Screening crystals of space group P3m1 that contain nitrogen for a target effective electron mass

We search 10 crystals of space group P3m1 that contain nitrogen for an effective electron mass of 0.07 mₑ, within 0.01 mₑ, with one r2SCAN+rVV10 calculation in the unnamed code per candidate.

The table lists the minimum direct gap of each candidate from previous calculations.

| candidate | minimum direct gap (eV) |
|---|---|
| Al3B5P2N6 | 0.4 |
| AlGa3In2N6 | 0.9 |
| AlInBN3 | 1.4 |
| YAlBN3 | 2.3 |
| Ga5InN6 | 1.2 |
| YGaInN3 | 1.9 |
| YScInN3 | 2.4 |
| HfCdN2 | 1.5 |
| Ga3AlN4 | 2.8 |
| YAlInN3 | 2.4 |

For crystals of space group P3m1 that contain nitrogen, earlier results indicate that the effective electron mass is mostly larger where the minimum direct gap is larger. This guides the choice. The search begins with YAlInN3, with an effective electron mass of 0.47 mₑ. A smaller minimum direct gap should lower the result, so Al3B5P2N6 (0.4 eV) is calculated next, giving 0.07 mₑ. It is thus the crystal sought, identified after two runs.